# Looking through crystals of four elements for a crystal of the right effective electron mass

We want to find, among 12 crystals of four elements, one with an effective electron mass of 0.545 mₑ (within 0.020 mₑ). Each candidate is calculated in turn using WC in SIESTA 5.4.2. The atomic positions and cell shapes were taken from a prior LDA relaxation. Here is the band gap for each candidate, taken from earlier calculations:

| candidate | structure | band gap (eV) |
|---|---|---|
| Cs2Ga2Br3F3 | R3m | 2.71 |
| Zn3Cd2Se2S3 | R3m | 1.37 |
| GaIn5As2P4 | Pm | 0.38 |
| LaYH6O6 | P-6 | 3.94 |
| Cs2In2Br3F3 | R3m | 2.38 |
| ScInCu2O4 | P-3m1 | 0.84 |
| MgZn3CdS5 | R3m | 1.92 |
| GaIn5As3P3 | Pm | 0.31 |
| ScAlInN3 | C2/m | 2.14 |
| AlGa2InS6 | R3 | 1.13 |
| ScAlGa2S6 | R3 | 0.91 |
| Li2SiGeO5 | Cc | 4.33 |

Earlier results for crystals of four elements suggest that a larger band gap usually goes with a larger effective electron mass, and we use that to guide the choice. The first candidate is ScAlGa2S6, with an effective electron mass of 0.375 mₑ. Since the result is too low, I moved to a crystal with a larger band gap, namely MgZn3CdS5 (1.92 eV), which gives 0.177 mₑ. For MgZn3CdS5 the result moved away from the target, which shows that the band gap alone is not a reliable guide. Since the result is too low, I moved to a crystal with a larger band gap, namely LaYH6O6 (3.94 eV), which gives 0.537 mₑ. This crystal matches the target within tolerance, which ends the search.